Strain along [001] under uniaxial stress required for a target transverse strain in AlGaInSb3 (Cm)

The strain along [001] under uniaxial stress at which the transverse strain of AlGaInSb3 (Cm) reaches −1.120 %, within 0.100 %, is sought by calculations with SevenNet-0 in SevenNet. Runs are possible only at the following settings: -3, -1.5, +1.5 and +3 %.

The initial calculation is performed at −3 % and yields 1.163 %.

Because a crystal that is stretched in one direction usually shrinks across it, and the value so far is too high, the search was moved to −1.5 %. A value of 0.576 % was found.

A straight-line estimate through the last two points gives about +2.8 %. The nearest available setting is +3 %, and it yields −1.094 %.

This lies within the tolerance of the target, and the search is stopped here.

A complete list of the runs, in the order in which they were carried out, is given below.

| strain (%) | transverse strain (%) |
|---|---|
| −3 | 1.163 |
| −1.5 | 0.576 |
| 3 | −1.094 |